# Strain along [1-100] under uniaxial stress required for a target volume per atom in HfMoN2 (P-6m2)

This section determines the strain along [1-100] under uniaxial stress for which HfMoN2 (P-6m2) has a volume per atom of 12.606 Å³, with a tolerance of 0.004 Å³. The calculations were done with UPET at the PET-OMat-S level. Runs are limited to -1.6, -0.8, 0, +0.8 and +1.6 %.

Run 1 at 0 % gives 12.619 Å³. So far the value is too high. It is known that stretching a crystal usually gives it more volume. The next setting is therefore −1.6 %, which gives 12.575 Å³. The linear estimate is −0.47 %. The next run is therefore at −0.8 %, and it gives 12.599 Å³. No setting satisfies the tolerance. The neighbouring settings −0.8 % and 0 % bracket the target of 12.606 Å³, and of these −0.8 % comes closest, with 12.599 Å³. Interpolating linearly between them places 12.606 Å³ at about −0.52 %.